Among 9 mercury-doped crystals, the task is to find one with a change in volume per atom of 1.6 %, within 0.1 %. Candidates were run with r2SCAN in VASP, one by one. The distance to the site's neighbours of each candidate is known from earlier calculations and listed below.

```
candidate   crystal structure                      defect  mean distance to neighbours (Å)
AlAs                rock salt  Hg-doped, cell of 32 atoms                           2.7615
NaNO3                    R-3c  Hg-doped, cell of 40 atoms                           2.5904
AlAgTe2                 I-42d  Hg-doped, cell of 32 atoms                           2.8157
AlGa3SbAs3               Amm2  Hg-doped, cell of 32 atoms                           2.6406
Al4Ag3                    R3m  Hg-doped, cell of 28 atoms                           2.9020
NbAlRu2               Heusler  Hg-doped, cell of 32 atoms                           2.7604
ZnCd3Se4                P-43m  Hg-doped, cell of 32 atoms                           2.6806
AlGa5As6                   Pm  Hg-doped, cell of 24 atoms                           2.5880
AlCuO2                   R-3m  Hg-doped, cell of 28 atoms                           2.2061
```

Earlier results for mercury-doped crystals show that those with a larger distance to the site's neighbours mostly have a smaller change in volume per atom. This guides the choice of the next candidate.

The first candidate is Hg-doped NbAlRu2, whose change in volume per atom comes out at 1.3 %.

Since the value is too low, the next candidate should have a smaller distance to the site's neighbours. That is Hg-doped ZnCd3Se4, at 2.6806 Å, and it yields 1.6 %.

That settles it. This crystal is the one looked for, after two runs in total.